The question here is the biaxial strain in the (0001) plane at which TiWCN (P-3m1) attains an in-plane stress of 6.71 GPa, within 0.80 GPa, and it is answered by calculations with PBEsol in VASP 6.6.1. Runs could be performed at -1.5, -0.75, +0.75 and +1.5 % and at no other settings.

The search begins at -1.5 %, which gives -8.45 GPa. The value so far was too low. Since more stretching needs more tensile stress, the next run moved to +0.75 %, which gave 3.74 GPa.

On a straight line through the two latest results, the target falls at about +1.30 %, and the run at +1.5 %, the nearest available setting, gives 7.23 GPa. That result is within the tolerance, and no further runs were needed.